At which strain along [100] under uniaxial stress does TiTaCo6 (P4/mmm) attain a transverse strain of −0.7 % (tolerance 0.1 %)? This is addressed with PET-OMat-S calculations performed in UPET. Calculations are available only at the following settings: -2, -1, +1 and +2 %.

Starting at +1 %, the calculation returns −0.4 %. The result so far is too high. Given that a crystal that is stretched in one direction usually shrinks across it, +2 % is chosen next and yields −0.7 %. This lies within the tolerance, and the search ends.